Using LDA in SIESTA 5.4.2, we search for the pressure that gives NiPdPt2Si4 (Pm) a volume per atom of 13.9 Å³, within a tolerance of 0.1 Å³. Only the settings 0, 2, 4 and 8 GPa can actually be computed here.

We start at 4 GPa and get 13.6 Å³. The current value is too low. From physics, pressure lowers the volume per atom, so the search moves on to 0 GPa. The result is 13.9 Å³. This is within the tolerance, and no further runs are needed.